The task is to find the pressure at which HgCdSe2 (P-4m2) has a change in volume per atom of −3.252 %, within 0.200 %. For this, calculations are made with LDA in VASP. It should be kept in mind that runs are possible at 1, 2, 3 and 4 GPa and at no other settings.

At 1 GPa, the first run gives −1.650 %. The search was started at an extreme setting, and the result came out too high. Only one direction is left open. With 2 GPa, the next run yields −3.155 %. The result is close enough to the target, −3.252 %, and no further runs are needed. In total, two runs were made.